The search looked for a formation energy of -0.554 eV/atom, within 0.040 eV/atom, among 13 crystals that contain boron. Each candidate was calculated in turn in UPET 0.3.1 at the PET-OMAD-S level.

Values of volume per atom from earlier calculations were available for all candidates and are given below.

| candidate | volume per atom (Å³) |
|---|---|
| GaB4P2N3 (R3m) | 9.25 |
| Al2InBSb4 (P3m1) | 27.40 |
| MoB (I4_1/amd) | 10.16 |
| AlBP2 (P3m1) | 15.73 |
| In2B2SbP3 (Cmm2) | 19.10 |
| B5SbAs2P2 (R3m) | 13.58 |
| Al2B3AsN4 (Cm) | 9.01 |
| B2CS (R3m) | 8.84 |
| GaB3P2N2 (P3m1) | 10.14 |
| YScBN3 (I4mm) | 11.64 |
| Zr2TiB6 (R-3m) | 9.56 |
| AgB (P6_3/mmc) | 12.21 |
| Al2InBN4 (Pmm2) | 10.54 |

The choice of candidates followed earlier results for crystals that contain boron, in which a larger volume per atom mostly came with a higher formation energy. Al2B3AsN4 was calculated first. Its formation energy was -0.690 eV/atom. To raise the value, Al2InBN4 was calculated next, its volume per atom being 10.54 Å³ and thus larger. The result was -0.371 eV/atom. The straight line through the last two points reached the target at a volume per atom near 9.66 Å³. The next candidate was therefore Zr2TiB6, whose volume per atom is 9.56 Å³. It gave -1.065 eV/atom. The value lay below the target, so MoB, with a larger volume per atom (10.16 Å³), followed. It gave -0.557 eV/atom. With this result the crystal sought was found, and no further candidates were calculated.